The aim was to identify the pressure at which Mg2Ni (P6_222) has a density of 4.21 g/cm³, within 0.03 g/cm³. To this end, r2SCAN calculations were carried out with VASP 6.6.1. The search is limited to the values 0, 5, 10, 15 and 20 GPa, at which calculations can be performed.

The search was started at 0 GPa, where 3.57 g/cm³ was found. The value obtained so far was too low. Since pressure raises the density, the search moved to 5 GPa, which gave 3.79 g/cm³.

The target is reached at about 14.5 GPa according to a straight line through the last two results. At 15 GPa, the closest available setting, 4.15 g/cm³ was found. The result moved toward the target without reaching it. A run at 20 GPa, further in the same direction, gave 4.31 g/cm³. The search ends without a suitable setting. The target of 4.21 g/cm³ lies between the results for the neighbouring settings 15 GPa and 20 GPa, but neither of them is within the tolerance. The closest result, 4.15 g/cm³, is obtained with 15 GPa. Linear interpolation between the two results places the target at approximately 16.9 GPa.